For ZnS (P6_3mc), we look for the pressure that gives a mean nearest-neighbour distance of 2.2969 Å within 0.0020 Å. The mean nearest-neighbour distance is calculated with LDA, using CP2K. The available settings are 0, 1.5, 3 and 4.5 GPa. Values between them cannot be run.

The first run, at 3 GPa, gives 2.2735 Å. The next run uses 1.5 GPa and gives 2.2853 Å. This choice follows from two facts: the value so far is too low, and pressure usually brings the atoms closer together. A straight line through the last two runs reaches the target at about 0.0 GPa. The nearest available setting is 0 GPa, and it gives 2.2981 Å. This result is within the tolerance, and the search ends after three runs.

Here are all the runs from the steps above, in the order in which they were made.

| pressure (GPa) | mean nearest-neighbour distance (Å) |
|---|---|
| 3 | 2.2735 |
| 1.5 | 2.2853 |
| 0 | 2.2981 |